For CaMgAsBr (Pmm2), the pressure is varied until the density comes to 3.804 g/cm³, within 0.030 g/cm³. The calculations use PBE in GPAW. Calculations are limited to 0, 1, 2 and 3 GPa.

Run 1, at 0 GPa: 2.715 g/cm³. Value too low. The correction follows from the fact that pressure raises the density, so 2 GPa is run next and gives 3.719 g/cm³. The change was in the right direction but too small. A run further on, at 3 GPa, yields 3.796 g/cm³. This is within the tolerance, and the search ends after three runs.